The strain along [100] under uniaxial stress required for ZrHfO4 (Cmmm) to have a minimum direct gap of 6.547 eV, within a tolerance of 0.010 eV, is found through a series of GLLB-SC calculations in GPAW. The geometries used here come from an earlier relaxation with PBEsol. Runs can be carried out at 0, +1, +2 and +3 %, and at no other setting.

At 0 %, the initial run gives 6.717 eV.

The value from the first run, made at the end of the available range, is too high. The search accordingly moves to the settings that remain on one side, beginning with +2 %, which gives 6.554 eV.

The target of 6.547 eV is thereby met within the tolerance, and the search ends after two runs.